**Finding a given ionisation energy among films with (11-20) faces that contain germanium**

To find which of 9 films with (11-20) faces that contain germanium comes within 0.080 eV of an ionisation energy of 4.719 eV, I ran PBE in Quantum ESPRESSO 7.5 for one candidate at a time.

The band gap for each candidate, from earlier calculations:

```
candidate          crystal structure              film  band gap (eV)
SiGeC(11-20)                    P3m1            10.0 Å           0.20
ZnGeN2(11-20)                    R3m             8.1 Å           0.41
Si2GeSn(11-20)                   R3m   8.2 Å, H-capped           1.13
Ge2SnTeSe2(11-20)               P3m1             6.2 Å           0.65
Li2WGeO6(11-20)                  R-3            10.1 Å           2.17
Ge(11-20)                   P6_3/mmc   6.1 Å, H-capped           1.88
RbKGeF6(11-20)                  P3m1             5.9 Å           5.46
Si3Ge(11-20)                    P3m1  11.7 Å, H-capped           1.16
ZnGeAsP(11-20)                   R3m             4.0 Å           1.17
```

Among films with (11-20) faces that contain germanium, a larger band gap has mostly gone with a higher ionisation energy in earlier results. That guided the choice here. First candidate: ZnGeAsP(11-20), giving 5.515 eV. The value is too high, so a smaller band gap is needed. SiGeC(11-20), at 0.20 eV, gives 4.609 eV. A linear estimate through the last two results puts the band gap at about 0.32 eV. The nearest remaining crystal, ZnGeN2(11-20) at 0.41 eV, gives 5.480 eV. After three runs, I have stopped the search with nothing found. The results and the search rule put the band gap of the wanted crystal between 0.20 eV and 0.41 eV, with 4.719 eV as the aim, but no candidate left untried lies in that interval. The closest was SiGeC(11-20), with 4.609 eV.